The question is at which shear strain between [100] and [001] the mean nearest-neighbour distance of HfTiO4 (Pmmm) reaches 2.0109 Å, within 0.0006 Å. Calculations with PET-OMat-S in UPET 0.3.1 answer it. The permitted settings are 0, +2.25, +4.5 and +6.75 %. Runs at other settings are not possible.

Starting at 0 % gives a value of 2.0156 Å. The first setting tried was the outermost one available. The value it produced was too high. Only one direction is left open. The next run uses +4.5 % and returns 2.0070 Å. By a linear estimate, the target lies near +2.5 %. The next run uses +2.25 %, which is nearest. It gives 2.0112 Å. The result matches the target of 2.0109 Å within the tolerance. The search stops after three runs.